At what pressure does H4CSN2 (Pmc2_1) get a density of 1.66 g/cm³, within 0.02 g/cm³? Calculations with HSE06+D3 in VASP answer that. As for the grid, it covers 0, 1, 2 and 4 GPa and nothing in between, since no other settings could be run.

I began at 0 GPa and got 1.45 g/cm³. The value so far is too low. Since pressure raises the density, the next setting to try is 1 GPa, which gave 1.57 g/cm³. From a linear estimate through the last two runs, the target should be near 1.7 GPa. The closest available setting, 2 GPa, gives 1.67 g/cm³. That matches 1.66 g/cm³ within tolerance, so the search is done.